Picking out one of the crystals that contain silver with a given effective hole mass

Which of these 11 crystals that contain silver has an effective hole mass of 0.39 mₑ, give or take 0.04 mₑ? We go through them one by one, computing the effective hole mass with mBJ in VASP 6.6.1. The geometries used here come from an earlier relaxation with r2SCAN.

From earlier calculations we already know the band gap of each candidate, which is listed here:

| candidate | band gap (eV) |
|---|---|
| LiAg7O4 (R-3m) | 0.9 |
| LuAgSe2 (P2_12_12_1) | 2.0 |
| YAgSe2 (P2_12_12_1) | 1.7 |
| AgHgSbS3 (Cc) | 1.6 |
| InAg7O4 (R-3m) | 0.9 |
| MgAg2SnTe3S (Cc) | 0.6 |
| NaCdAgSiS4 (I-4) | 2.8 |
| Ag2GePbSe4 (Ama2) | 1.4 |
| CaAgAuSiS4 (C2) | 1.7 |
| MgAg2HgAs2S6 (P1) | 2.2 |
| CuAgSe (Cmcm) | 0.3 |

Earlier results for crystals that contain silver show that a larger band gap mostly goes with a larger effective hole mass, and we use that to pick the next candidate.

We start with AgHgSbS3, and its effective hole mass comes out as 0.90 mₑ.

The result is too high, so a crystal with a smaller band gap comes next: MgAg2SnTe3S, with a band gap of 0.6 eV. It gives 0.38 mₑ.

So this is the crystal we were looking for.